## Screening crystals of two elements for a target mean nearest-neighbour distance

Which of 14 crystals of two elements has a mean nearest-neighbour distance of 2.3874 Å, within 0.0500 Å? The mean nearest-neighbour distance is calculated with r2SCAN+rVV10 in VASP 6.6.1, one candidate at a time.

Known values of mean atomic mass for all candidates are given below.

```
candidate    structure  mean atomic mass (u)
As2S3             R-3m                 49.20
Na2Se3          Cmc2_1                 56.58
MgO             P4/mmm                 20.15
CdSe       zinc blende                 95.69
BeSe       zinc blende                 43.99
ScGa3       Cu3Au type                 63.53
SnS2             I-42d                 60.94
BiSb            P4/mmm                165.37
MoS2          P6_3/mmc                 53.36
MgAg3       Cu3Au type                 86.98
SnSe       zinc blende                 98.84
BeCl2             Ibam                 26.64
Ni3Ge       Cu3Au type                 62.18
LaAg         CsCl type                123.39
```

In earlier results for crystals of two elements, the mean nearest-neighbour distance is mostly larger when the mean atomic mass is higher. This relation is used to select the next candidate.

1. First, Ni3Ge is calculated. Its mean nearest-neighbour distance is 2.4920 Å.
2. With the result too high, the search turns to a lower mean atomic mass. MoS2, with 53.36 u, gives 2.4034 Å.

The search ends here, since this crystal meets the target within the tolerance.